### On the biaxial strain in the (0001) plane required for a given volume per atom in RuMo (WC type)

At which biaxial strain in the (0001) plane does the volume per atom of RuMo (WC type) reach 14.30 Å³, within 0.03 Å³? This was determined by LDA calculations in VASP 6.6.1. Runs can be carried out at -1.2, 0, +1.2 and +2.4 % and at no other settings.

The value obtained at 0 %, the starting point, is 14.07 Å³.
So far the value is too low. It is known that stretching a crystal usually gives it more volume. The search therefore continues with +1.2 %, and the result is 14.29 Å³.
This agrees with the target of 14.30 Å³ within the tolerance, and the search ends after two runs.